To identify the biaxial strain in the (001) plane giving a volume per atom of 9.347 Å³ (tolerance 0.030 Å³) for GeO2 (rutile), we performed revTPSS calculations in VASP 6.6.1 at several settings. Runs are available at -2, -1, 0, +1 and +2 % and at no other settings.

A calculation at -2 % gives a value of 9.100 Å³. Given that stretching a crystal usually gives it more volume, and that the value found so far is too low, the search continues at -1 %. The result there is 9.219 Å³.

The last two values, joined by a straight line, point to about +0.1 %. Since 0 % is the closest available setting, it was used next and gives 9.344 Å³. This lies within the tolerance, and the search ends here.